Which of these 12 crystals that contain mercury has a band gap of 6.3 eV? We accept anything within 0.1 eV and check candidates one by one with GLLB-SC calculations in GPAW. The geometry of each crystal comes from an earlier relaxation with r2SCAN.

Here is the mean atomic mass of each candidate, known before the search starts.

| candidate | structure | mean atomic mass (u) |
|---|---|---|
| Ca2HgC3N6 | C2/m | 33 |
| ZnHgS2 | R3m | 83 |
| MgHgTe2 | R3m | 120 |
| MgZnCdHgTe4 | Aem2 | 114 |
| Mg3Zn4HgS8 | R3m | 49 |
| Mg6CdHgF16 | C2/m | 32 |
| MgHgSe2 | R3m | 96 |
| MgHgTeSe | R3m | 108 |
| Zn3HgTe2Se2 | Cm | 101 |
| Cd4HgSe5 | P3m1 | 105 |
| ZnCd2HgTe4 | Pm | 125 |
| BeHgS2 | R3m | 68 |

To choose the next candidate, we lean on earlier results for crystals that contain mercury, which show that those with a higher mean atomic mass mostly have a smaller band gap.

Our first choice is MgHgTe2, and we get 0.8 eV. With the value below the target, Mg6CdHgF16 is tried next for its lower mean atomic mass of 32 u. The result is 6.3 eV. This is the one, so we stop the search here.